### Searching crystals of space group P4/mmm for a wanted formation energy

To find which of 11 crystals of space group P4/mmm comes within 0.10 eV/atom of a formation energy of -1.58 eV/atom, I ran SevenNet-l3i5 in SevenNet for one candidate at a time. The mean atomic mass of each candidate is already known and is listed below.

| candidate | mean atomic mass (u) |
|---|---|
| Ba3Zr2HfO9 | 61.1 |
| AuBi | 203.0 |
| Ca2Ti2O5 | 28.4 |
| Ca2TiSnO6 | 34.3 |
| GePbSeS | 97.7 |
| Mg2SnPI3 | 82.7 |
| FeNi6Pt | 75.4 |
| CoWSi4 | 59.2 |
| Ca6GeSnO2 | 46.4 |
| BaSr2Hf3O9 | 66.1 |
| SrTi2SnO6 | 39.8 |

For crystals of space group P4/mmm, earlier results show a higher formation energy mostly in those with a higher mean atomic mass. The search follows this.

The search begins with FeNi6Pt, whose formation energy is -0.09 eV/atom. The result is above the target, so I took Ca2Ti2O5, with a lower mean atomic mass of 28.4 u. It gives -2.89 eV/atom. A linear estimate through the last two results puts the mean atomic mass at about 50.4 u. The nearest remaining crystal, Ca6GeSnO2 at 46.4 u, gives -1.60 eV/atom. This is the crystal I was looking for, so the search ends here.